**Finding the pressure that gives CaHfAl2O6 (R32) a chosen band gap**

For CaHfAl2O6 (R32), we look for the pressure at which the band gap comes to 4.64 eV, within 0.01 eV. Each run is a calculation with r2SCAN in GPAW 26.7.0. Calculations are available only at the following settings: 0, 2.5, 5, 7.5 and 10 GPa.

At 5 GPa, the first calculation gives 4.61 eV. This lies below the target. To learn which way the value moves, we add a run at 0 GPa, and it gives 4.53 eV. A linear estimate from the last two runs puts the target at about 6.9 GPa. The nearest setting we can use is 7.5 GPa, and it gives 4.64 eV. With this, the target of 4.64 eV is met within the tolerance, and the search is complete.